**Search among crystals that contain tin for a specified elastic constant C11**

An elastic constant C11 of 384.12 GPa, within 10.00 GPa, was sought among 13 crystals that contain tin by calculating one candidate at a time with PET-OMat-S in UPET 0.3.1.

The candidates are listed below together with their volume per atom, as determined in earlier calculations.

```
candidate,structure,volume per atom (Å³)
Mn6InSn,P-6m2,14.09
GeSnS2,P4/mmm,22.67
Si4SnC5,I-4,11.47
Sc2Ag2Sn,P4/mbm,21.00
Fe3SnC,Pm-3m,11.18
Mn3Co3Sn2,P-4m2,14.03
VSn3S8,R-3m,23.37
Hf2NiPtSn2,R3m,20.38
Cd2SiSnP4,I-4,23.86
Pd3Pt2Ge2Sn3,P3m1,20.80
Mn2SiSn,P-6m2,16.00
NaLaSn2S6,P4/mmm,25.27
NiCuSn2,P-6m2,18.30
```

In the search, use was made of the tendency, seen in earlier results for crystals that contain tin, of a larger volume per atom to go mostly with a lower elastic constant C11.

1. For NiCuSn2, the first candidate, the calculation gave 121.14 GPa.
2. As the value fell short of the target, Fe3SnC, whose volume per atom is smaller at 11.18 Å³, was calculated next and gave 379.98 GPa.

With this, the sought crystal was found after two runs in total.